Search among crystals of space group P4_2/mnm for a prescribed band gap

The band gap of 12 crystals of space group P4_2/mnm is computed candidate by candidate at the PBEsol level in FLEUR until a value of 4.542 eV within 0.200 eV is obtained. Prior to these calculations, all structures were relaxed with PBE.

The mean atomic mass of each candidate, known beforehand, is listed below.

```
candidate,mean atomic mass (u)
ZnO,41
In3Ru,111
HfO2,70
NbO2,42
PdF2,48
CrF2,30
SiO2,20
GeO2,35
TiO2,27
ZrO2,41
TaO2,71
BeO,13
```

The choice of candidates is guided by earlier results for crystals of space group P4_2/mnm, in which those with a higher mean atomic mass mostly show a smaller band gap.

Calculation of the first candidate, GeO2, gives 1.157 eV. The result lies below the target, and the next candidate is therefore BeO, whose mean atomic mass is lower at 13 u. A value of 6.920 eV is obtained. From a straight line through the two most recent results, a mean atomic mass of about 22 u is expected to meet the target. SiO2 (20 u) comes closest among those left and gives 4.990 eV. A straight line through the last two results places the target at a mean atomic mass of about 22 u. Of the remaining candidates, TiO2 (27 u) lies closest and gives 1.808 eV. The search was concluded without a match. Based on the results obtained and the selection rule applied, the sought crystal is expected to have a mean atomic mass between 20 u and 27 u, but no untried candidate falls within this interval. The closest result, 4.990 eV, was obtained for SiO2.